Target: a mean nearest-neighbour distance of 1.709 Å, within 0.040 Å. Candidates: 11 crystals that contain silicon. Method: PBEsol in VASP 6.6.1, one crystal per run.

The candidates and their known mean atomic mass are listed below.

```
candidate    structure  mean atomic mass (u)
Zr2NbVSi4         Pmm2                 54.83
HfSiGe2O8           P3                 39.99
SiSe2           C222_1                 62.01
Hf2SiGeO8           C2                 48.81
AlCu4Si          P-6m2                 51.54
CdSiSb2         P4/mmm                 96.00
WSiSn2O8           R3m                 48.11
Si3Sn3C4            P1                 48.84
Mg3ZnSi4As8         P1                 53.13
Ti2VSi          P4/mmm                 43.69
Ti6TaNbSi8        Pmm2                 49.11
```

Among crystals that contain silicon, a higher mean atomic mass has mostly gone with a larger mean nearest-neighbour distance in earlier results, and this guides which candidate to try next.

The calculation for CdSiSb2, our first candidate, returns 3.025 Å. To bring the value down toward the target, we try a lower mean atomic mass. AlCu4Si, at 51.54 u, gives 2.414 Å. That is above the target, so the next candidate should have a lower mean atomic mass: HfSiGe2O8, whose mean atomic mass is 39.99 u. It gives 1.705 Å. That result is within the tolerance, so this crystal is the one sought.